We search 11 bismuth-doped crystals for a maximum gap near the Fermi level of 0.8 eV. The tolerance is 0.1 eV. Candidates are calculated one after the other with HSE06 in the unnamed plane-wave code. The table lists the change in volume per atom of each candidate, taken from earlier calculations.

| candidate | crystal structure | defect | change in volume (%) |
|---|---|---|---|
| Zr3TiO8 | P-43m | Bi-doped, cell of 48 atoms | 1.91 |
| Ga2TeS2 | I4_1md | Bi-doped, cell of 40 atoms | 0.14 |
| Ca3SiO | Imma | Bi-doped, cell of 40 atoms | 0.90 |
| Pb7Se2S5 | P-1 | Bi-doped, cell of 28 atoms | -0.15 |
| BeAg2SnSe4 | I-4 | Bi-doped, cell of 32 atoms | 1.82 |
| HfO2 | P4_2/nmc | Bi-doped, cell of 48 atoms | 1.49 |
| SiO2 | C2/c | Bi-doped, cell of 24 atoms | 4.86 |
| TaNO | C2/m | Bi-doped, cell of 48 atoms | 1.20 |
| MgGeN2 | Pna2_1 | Bi-doped, cell of 32 atoms | 3.95 |
| MgSiO3 | C2/c | Bi-doped, cell of 40 atoms | 5.96 |
| Ga2TeSe2 | I4_1md | Bi-doped, cell of 30 atoms | 0.12 |

Earlier results for bismuth-doped crystals show that a larger change in volume per atom mostly goes with a larger maximum gap near the Fermi level. This guides the choice. The search begins with Bi-doped SiO2, which gives 4.0 eV. Too high, so a crystal with a smaller change in volume per atom is tried: Bi-doped Pb7Se2S5, at -0.15 %, which gives 0.8 eV. The result is close enough to 0.8 eV, so this is the crystal looked for.